# ScVSbP (P6_3mc): the pressure needed for a wanted lattice parameter c

The aim is to find the pressure at which ScVSbP (P6_3mc) has a lattice parameter c of 12.59 Å, to within 0.03 Å. I use PW91 in VASP. I can run calculations only at the following settings: 0, 5, 10, 15 and 20 GPa.

At 0 GPa, the result is 13.08 Å. My current result is too high, and pressure usually shortens the lattice parameters. I therefore chose 5 GPa and obtained 12.91 Å.

The linear estimate from the last two runs is about 14.4 GPa. I run the closest setting, 15 GPa, and get 12.67 Å. A straight line through the last two runs reaches the target at about 18.3 GPa. The nearest available setting is 20 GPa, which gives 12.57 Å. This result lies within the tolerance of the target, and I stop after four runs.

Below are the runs described above, listed from first to last.

<table>
<tr><th>pressure (GPa)</th><th>c (Å)</th></tr>
<tr><td>0</td><td>13.08</td></tr>
<tr><td>5</td><td>12.91</td></tr>
<tr><td>15</td><td>12.67</td></tr>
<tr><td>20</td><td>12.57</td></tr>
</table>